Using VASP 6.6.1 with AM05, we search for the strain along [100] under uniaxial stress that brings the density of TaNbP4 (Cm) to 7.01 g/cm³ within 0.01 g/cm³. The accessible settings are restricted to 0, +1.2, +2.4 and +3.6 %.

Starting at 0 % gives 7.08 g/cm³.

The result so far is too high. Given that stretching a crystal usually lowers its density, +1.2 % is run next and yields 7.04 g/cm³.

Linear estimation puts the target at about +2.1 %. The nearest setting available is +2.4 %, giving 6.99 g/cm³.

Settings +1.2 % and +2.4 % are neighbours whose results enclose the target of 7.01 g/cm³. Neither is within tolerance, so no setting qualifies. The closest result, 6.99 g/cm³, comes from +2.4 %. A linear estimate places the target at about +1.9 %.